The share of Ga replaced by Al is sought at which GaInSe2 (single layer) has a lattice parameter a of 3.8566 Å, to within 0.0008 Å. The lattice parameter a is calculated with PBEsol using GPAW 26.7.0. Calculations are available only at the following settings: 0, 33.3, 66.7 and 100 %.

The search starts at 100 %, with a result of 3.8466 Å. The first run used the extreme setting at one end of the available range, and its value was already too low. Only settings on one side of it could therefore raise the value, and the next run used 66.7 %, which gave 3.8532 Å. The result approached the target without reaching it. The next run, at 0 %, continues in that direction and gives 3.8624 Å. A straight line through the last two runs reaches the target at about 42 %. The nearest available setting is 33.3 %, which gives 3.8570 Å. This lies within the tolerance of the target value, and the search ends here.